# Screening crystals that contain chlorine by formation energy

Which of 12 crystals that contain chlorine has a formation energy of -0.86 eV/atom, within 0.04 eV/atom? We calculate the formation energy for one candidate at a time with rVV10 in the unnamed code.

For each candidate, the volume per atom is available from previous calculations and is listed below.

| candidate | structure | volume per atom (Å³) |
|---|---|---|
| H5SeC9ClO | P-1 | 11.280 |
| C5Cl4 | P2_1/c | 17.753 |
| Ga2CCl2 | P-3m1 | 16.653 |
| SiH9C3Cl | P2_1/m | 10.650 |
| H2SeC6S2Cl2 | P-1 | 15.822 |
| PtIClO8 | R3 | 14.808 |
| Hg3BiSbS2Cl8 | Cm | 27.232 |
| Cr3InCl4O4 | Pmm2 | 17.024 |
| SiHCl2 | P2_1/c | 22.301 |
| AlAuCl4 | R-3m | 22.228 |
| NiIClO8 | R3 | 14.191 |
| Cd2FeBr5Cl | P3m1 | 27.213 |

Previous results for crystals that contain chlorine point to a simple trend, in which those with a larger volume per atom mostly have a lower formation energy. The choice of candidates follows this trend.

Our first choice is C5Cl4. Its formation energy is -0.12 eV/atom. Too high, so we move to a larger volume per atom and try Cd2FeBr5Cl (27.213 Å³). Its result is -0.99 eV/atom. The result is below the target, so we pick a crystal with a smaller volume per atom. SiHCl2, at 22.301 Å³, gives -0.86 eV/atom. This crystal meets the target of -0.86 eV/atom within the tolerance, which ends the search after three runs.